The question in this section is which of 8 crystals of space group I-4 has a band gap of 2.88 eV, to within 0.07 eV. The band gap was calculated one candidate at a time with mTASK in VASP 6.6.1. Before these calculations, the structures were relaxed using a different method, PBEsol.

Below is a table of the candidates with their mean atomic mass, which is already known.

| candidate | mean atomic mass (u) |
|---|---|
| ZnCu2SiS4 | 44 |
| ZnAu2SiS4 | 77 |
| Zn2GeSnAs4 | 78 |
| CaGaInTe4 | 105 |
| MgGaInTe4 | 103 |
| ZnAg2SiS4 | 55 |
| Ga2AgAuS4 | 72 |
| Li2ZnSiS4 | 29 |

Among crystals of space group I-4, previous results show that the band gap is mostly smaller where the mean atomic mass is higher, so the choice was guided by the mean atomic mass. The first candidate is Ga2AgAuS4, and its band gap comes out as 1.51 eV. The result falls short of the target, so ZnCu2SiS4 was chosen for its lower mean atomic mass (44 u). It gives 2.93 eV. As this falls within the tolerance, this crystal is the one sought, and no further crystals were examined.